Here we search for the pressure that brings the lattice parameter c of Be (hcp) to 3.5449 Å within 0.0040 Å, using PBEsol in VASP 6.6.1. Only 0, 2.5, 5 and 10 GPa can be chosen as settings for a run.

We start at 0 GPa and obtain 3.5675 Å. At this point the value is too high. Recall that pressure usually shortens the lattice parameters. Following this, we move to 2.5 GPa, which gives 3.5461 Å. With this, we are within the tolerance of the target, and no further runs are needed.